Question: at which biaxial strain in the (110) plane does the volume per atom of V (bcc) reach 13.01 Å³, within 0.01 Å³? I answer it with PBEsol calculations in Quantum ESPRESSO 7.5. The settings available to me are 0, +0.5, +1 and +1.5 %, and no others.

At +1.5 % the first run gives 13.04 Å³.

Stretching a crystal usually gives it more volume. With the current value too high, that points me to +1 %, and the run there gives 13.01 Å³.

That is within the tolerance, so I stop here after two runs.